**Finding the biaxial strain in the (001) plane that gives Al6GaSb7 (I-4m2) a chosen volume per atom**

What biaxial strain in the (001) plane brings the volume per atom of Al6GaSb7 (I-4m2) to 30.04 Å³? We accept anything within 0.02 Å³ and find it with PET-OMat-S calculations in UPET. The list of possible settings is short: -0.5, 0, +0.5 and +1 %. Nothing outside that list can be run.

Starting at 0 %, we get 30.20 Å³.

The value so far is too high. We know that stretching a crystal usually gives it more volume, so the next setting should be on the side this points to. That is -0.5 %, and it gives 30.04 Å³. That is within the tolerance of the target, so the search ends here.